**Which of the crystals that contain tellurium has the wanted elastic constant C33**

The aim is to identify, among 8 crystals that contain tellurium, a crystal with an elastic constant C33 of 67.25 GPa within 0.60 GPa, calculating the elastic constant C33 of one candidate after another with bond-order in LAMMPS. For each candidate the mean nearest-neighbour distance is already known from earlier calculations, and these values are collected in the following table.

| candidate | mean nearest-neighbour distance (Å) |
|---|---|
| CdTe (wurtzite) | 2.8077 |
| Cd5Te4Se (R3m) | 2.7437 |
| Cd6TeSe5 (R3) | 2.6286 |
| ZnCd4Te5 (R3m) | 2.7451 |
| Cd2TeSe (P3m1) | 2.6634 |
| Zn4CdTe5 (R3m) | 2.6249 |
| ZnCdTe2 (P3m1) | 2.6666 |
| Cd2TeSe (R3m) | 2.6625 |

Earlier results for crystals that contain tellurium point to a tendency for the elastic constant C33 to be lower when the mean nearest-neighbour distance is larger, and the search makes use of this.

1. First to be calculated is Cd2TeSe (P3m1), which comes out at 74.80 GPa.
2. As the result is too high, the search moves to a larger mean nearest-neighbour distance and takes Cd5Te4Se (2.7437 Å), which comes out at 66.90 GPa.

With this the result falls inside the tolerance, which identifies the crystal that was looked for.